A search for a target mean nearest-neighbour distance of Si6SnC (P-42m) by adjusting the strain along [001] under uniaxial stress

At which strain along [001] under uniaxial stress does the mean nearest-neighbour distance of Si6SnC (P-42m) come to 2.1744 Å, within 0.0006 Å? This is answered with calculations using rSCAN in VASP. The choice is limited to 0, +0.75, +1.5 and +2.25 %, because runs were possible only at these settings.

The search begins at +2.25 %, and the result there is 2.1755 Å.

Up to this point the value was too high. It is known that stretching a crystal usually moves its atoms apart, so the search moved to +1.5 % and obtained 2.1723 Å.

Settings +1.5 % and +2.25 % are neighbours, and their results bracket 2.1744 Å. Since neither result falls within the tolerance, no setting was found. The closest result, 2.1755 Å, belongs to +2.25 %. A linear estimate places the target at about +1.99 %.